# Selection of a crystal by gap between filled and empty levels from tellurium-doped crystals that contain sulfur

The aim is to find which of 11 tellurium-doped crystals that contain sulfur has a gap between filled and empty levels of 1.21 eV, within 0.06 eV. The gap between filled and empty levels is calculated with r2SCAN in VASP, one candidate at a time. Earlier calculations provide the distances to the site's neighbours below for the candidates.

| candidate | crystal structure | defect | mean distance to neighbours (Å) |
|---|---|---|---|
| TiSn3S8 | R-3m | Te-doped, cell of 24 atoms | 2.88 |
| MgCd5S6 | P3m1 | Te-doped, cell of 36 atoms | 2.78 |
| Cd4Hg2Se5S | P3m1 | Te-doped, cell of 36 atoms | 2.80 |
| ZrSeS | Imma | Te-doped, cell of 24 atoms | 2.91 |
| Cd2SeS | P3m1 | Te-doped, cell of 36 atoms | 2.78 |
| Pt3Se4S2 | – | Te-doped, sheet, cell of 27 atoms | 2.65 |
| CdHg2Se2S | Cmc2_1 | Te-doped, cell of 36 atoms | 2.79 |
| ZnCdSeS | P3m1 | Te-doped, cell of 36 atoms | 2.69 |
| Ag3PS4 | Pmn2_1 | Te-doped, cell of 32 atoms | 2.45 |
| CuCSN | R3m | Te-doped, cell of 32 atoms | 2.02 |
| In4CdSb4S | R3m | Te-doped, cell of 30 atoms | 2.93 |

In tellurium-doped crystals that contain sulfur, earlier results link a larger distance to the site's neighbours mostly to a smaller gap between filled and empty levels. This trend guides which candidate comes next.

The first candidate is Te-doped In4CdSb4S, with a gap between filled and empty levels of 0.00 eV.

This is too low, so a crystal with a smaller distance to the site's neighbours is next: Te-doped Ag3PS4, at 2.45 Å. It gives 1.18 eV.

The result meets the target of 1.21 eV within tolerance, and the search ends with this crystal after two runs.